The task is to find the biaxial strain in the (001) plane at which TaNbRu2 (P4/mmm) has a density of 12.675 g/cm³. A deviation of 0.020 g/cm³ is allowed. Each run is a calculation with PBE, done in Quantum ESPRESSO. A calculation is possible at -3.6, -2.4, -1.2 and 0 %, but at no other setting.

We start at 0 %. The result is 12.277 g/cm³. The value so far is too low. We know that stretching a crystal usually lowers its density. So the next setting is -1.2 %, on the side this points to. It gives 12.393 g/cm³.

Draw a straight line through the last two results. It meets the target near -4.1 %. We run at -3.6 %, the closest setting. The result is 12.672 g/cm³. This is within the tolerance, so the search ends.